Zr4As4C (I4/mmm): setting the lattice parameter a by pressure

Using VASP 6.6.1 with PBEsol, we look for the pressure at which the lattice parameter a of Zr4As4C (I4/mmm) comes to 4.605 Å, to within 0.003 Å. At settings other than 0, 1.5, 3 and 6 GPa, no runs can be done.

A first calculation at 0 GPa returns 4.639 Å. Next is 3 GPa, chosen because pressure usually shortens the lattice parameters and the value so far is too high. It gives 4.607 Å. The target of 4.605 Å is met within the tolerance, and the search is complete after two runs.